Determination of the thickness of a film with (001) faces at which YSb (rock salt) attains a specified mean nearest-neighbour distance

Calculations with PBEsol, carried out in SIESTA 5.4.2, were used to determine the thickness of a film with (001) faces at which the mean nearest-neighbour distance of YSb (rock salt) equals 3.0210 Å within 0.0005 Å. Results exist for the settings 9.2, 12.2, 15.3 and 18.4 Å only. Intermediate settings were not computed.

The search begins at 18.4 Å, where the result is 3.0304 Å.
A value that is too high at the outermost setting leaves only one direction open. This was the outcome of the first run, and the search continued with 15.3 Å, which gave 3.0222 Å.
The change was in the correct direction but too small, so the search continues to 12.2 Å, which gives 3.0210 Å.
This value lies within the tolerance of the target, and the search stops after three runs.